### Finding the share of Cl replaced by I that sets the density of Rb2CdCl4 (I4/mmm)

The target is a density of 4.07 g/cm³ for Rb2CdCl4 (I4/mmm), with a tolerance of 0.03 g/cm³. The share of Cl replaced by I is varied, and each setting is calculated with PBEsol in VASP. Only the values 0, 25, 50, 75 and 100 % can be sampled in the calculations.

The starting point is 75 %. It gives 4.16 g/cm³.

The value is too high. With one run, the direction is not yet known. A second run at 50 % gives 4.08 g/cm³. The value is within the tolerance. No further runs are needed. The search took two runs.